# A target defect formation energy among sulfur vacancies

Calculations with PBE in GPAW 26.7.0 are run on 12 sulfur vacancies in turn. The aim is a defect formation energy of 2.128 eV. The tolerance is 0.100 eV.

Earlier calculations provide the starting data. The table lists the maximum shift of a host atom for each candidate.

| candidate | crystal structure | defect | max. shift of a host atom (Å) |
|---|---|---|---|
| MnS | R-3m | S vacancy, cell of 27 atoms | 0.6 |
| Hf2S | P6_3/mmc | S vacancy, cell of 23 atoms | 0.1 |
| Ga2TeS2 | I4_1md | S vacancy, cell of 29 atoms | 1.0 |
| CsGaS2 | C2/c | S vacancy, cell of 31 atoms | 0.3 |
| HfTeS | – | S vacancy, sheet, cell of 35 atoms | 0.5 |
| Zn5HgTeS5 | P3m1 | S vacancy (site 1 of 5), cell of 35 atoms | 0.8 |
| SiS2 | I-42d | S vacancy, cell of 29 atoms | 0.6 |
| ScAlCS | Pmm2 | S vacancy, cell of 31 atoms | 0.1 |
| ZnS | wurtzite | S vacancy, −0.5% biaxial strain in the (0001) plane, cell of 35 atoms | 0.5 |
| GeS | – | S vacancy, sheet, cell of 31 atoms | 0.6 |
| GaInS2 | – | S vacancy (next to 3 Ga), sheet, cell of 35 atoms | 0.2 |
| Cd3SeS2 | P3m1 | S vacancy (site 4 of 4), cell of 35 atoms | 0.8 |

Earlier results cover sulfur vacancies. They show that a larger maximum shift of a host atom mostly comes with a lower defect formation energy. The workflow uses this to pick candidates. The search starts with the S vacancy in Cd3SeS2. The result is 2.746 eV. The target is lower than this result. The next choice is the S vacancy in Ga2TeS2, whose maximum shift of a host atom is larger, at 1.0 Å. It gives 2.103 eV. This is the crystal the search was looking for. It was found after two runs.